**Target transverse strain for CsSnI3 (cubic perovskite): a search over strain along [001] under uniaxial stress**

This workflow looks for the strain along [001] under uniaxial stress that brings the transverse strain of CsSnI3 (cubic perovskite) to 0.083 %, allowing a deviation of 0.020 %, and answers the question with PBEsol calculations in CP2K. Runs are possible only at the following settings: -2, -1, +1 and +2 %.

The search begins at -2 %, where the calculation gives 0.192 %.

It is known that a crystal that is stretched in one direction usually shrinks across it. With the value so far too high, the workflow continues on the side this indicates and calculates -1 %, which yields 0.096 %. With this, the target of 0.083 % is met within the tolerance, and no further runs are needed.